## Which of the crystals that contain tellurium has the wanted band gap

We search 16 crystals that contain tellurium for a band gap of 2.4 eV, with a tolerance of 0.1 eV. Candidates are calculated one by one using PBE0 in PySCF. The geometries used here come from earlier relaxations with PBEsol. Below, the candidates are listed with their known mean atomic mass.

| candidate | structure | mean atomic mass (u) |
|---|---|---|
| Hg2TeSe | P3m1 | 152 |
| Hg2TeSe | P-4m2 | 152 |
| Zn2TeSe | P-4m2 | 84 |
| ZnTe | zinc blende | 96 |
| BaTe | rock salt | 132 |
| Hg2TeS | P3m1 | 140 |
| Sn2Pb2Te3Se | C2/m | 139 |
| ZnHg2Te3 | I-4m2 | 142 |
| Cd3TeS2 | P3m1 | 88 |
| Ge2Sn2Te3Se | Cm | 106 |
| GeSnTe2 | R-3m | 112 |
| Sr3SnTe4 | Pm-3m | 111 |
| Cd4TeSe3 | Pmm2 | 102 |
| Hg4TeSe3 | P-43m | 146 |
| Hg4TeS3 | P-43m | 128 |
| ZnCdTeSe | P3m1 | 96 |

The search is guided by earlier results for crystals that contain tellurium: where the mean atomic mass is higher, the band gap is mostly smaller. The first candidate is ZnCdTeSe. Its band gap comes out as 1.2 eV. The result falls short of the target. We pick a crystal with a lower mean atomic mass, Zn2TeSe at 84 u, and obtain 2.4 eV. This is the crystal the search was looking for.